Search across 12 crystals that contain tungsten. Target Young's modulus: 384.56 GPa ± 8.00 GPa. Each candidate is run with PET-MAD-S 1.6 in UPET 0.3.1.

Formation energy of the candidates, from earlier calculations:

```
candidate        formation energy (eV/atom)
W2MoSi3Ge3 (C2)                       −0.08
Nb2WMo (Cmmm)                         −0.04
TaW (Cmmm)                            −0.06
NbWSiC (P3m1)                         −0.29
TiWC2 (Pmm2)                          −0.36
VWSiC (Pmm2)                          −0.11
Nb2WMo2 (C2/m)                        −0.04
W2MoSiGe5 (C2)                         0.03
VW2N3 (R32)                           −0.64
TaWMoSi6 (Fmm2)                       −0.37
GaWB (Cmcm)                           −0.17
W2MoN3 (P3m1)                         −0.19
```

Earlier results for crystals that contain tungsten show that a higher formation energy mostly comes with a lower Young's modulus. This guides the choice of candidate.

1. Run 1, W2MoSi3Ge3: 323.46 GPa.
2. The result is below target, so W2MoN3, with a lower formation energy of −0.19 eV/atom, is next. It gives 181.02 GPa.
3. Against expectation, W2MoN3 lands further from the target. So formation energy is not the only factor. Result too low. Next candidate VW2N3, formation energy −0.64 eV/atom, lower than before. Result 389.61 GPa.

That matches the target of 384.56 GPa, so this crystal is the answer. Search closed after three runs.